Find the share of Li replaced by Na for which the formation energy of Cs2Li2SiO4 (P-1) is -2.190 eV/atom, to within 0.009 eV/atom. The formation energy comes from MACE-MPA-0 calculations in MACE. The available settings are 0, 25, 50, 75 and 100 %. There are no runs at any other setting.

First run, at 0 %: -2.292 eV/atom.

Too low at an extreme setting means the search can only move one way. The next run uses 50 % and returns -2.186 eV/atom.

Inside the tolerance. The search finishes after two runs.